At which biaxial strain in the (111) plane does the volume per atom of ZnS (zinc blende) come to 19.81 Å³, within 0.02 Å³? Calculations with r2SCAN, performed in VASP, are used to answer this. Only the following settings can be evaluated: -0.5, 0, +0.5 and +1 %.

A first calculation at 0 % yields 19.54 Å³. With the result too low, the next setting is chosen on the side indicated by physics: stretching a crystal usually gives it more volume. The run at +1 % returns 19.80 Å³. The result is close enough to the target, and the search stops after two runs.